The question is at which thickness of a film with (11-20) faces the mean nearest-neighbour distance of NbB2 (P6/mmm) reaches 1.9900 Å, within 0.0008 Å. I answer it with SevenNet-l3i5 calculations in SevenNet. Keep in mind that the setup allows 6.2, 7.7, 9.3 and 10.8 Å and nothing else.

I start at 6.2 Å and get 1.9736 Å. A value below the target came from the very first run, which used an extreme setting. Only the settings on the opposite side are left, and 7.7 Å is tried next, giving 1.9787 Å. The step helps but falls short, so 9.3 Å is next. It gives 1.9847 Å. Since the last step goes the right way without getting there, I try 10.8 Å, further on, and get 1.9895 Å. That result is close enough to 1.9900 Å, and the search ends after four runs.